### Rh (fcc): setting lattice parameter a by share of Rh replaced by Ag

This search looks for the share of Rh replaced by Ag at which the lattice parameter a of Rh (fcc) comes to 4.068 Å, to within 0.010 Å. PBEsol calculations, run in SIESTA. Only 0, 25, 75 and 100 % are open for calculation.

At 25 % the result is 3.857 Å.

The value falls short of the target. A probe at 75 % returns 3.994 Å.

The last step helped but fell short. Going on to 100 % gives 4.064 Å.

That meets the target of 4.068 Å within tolerance. Search closed after three runs.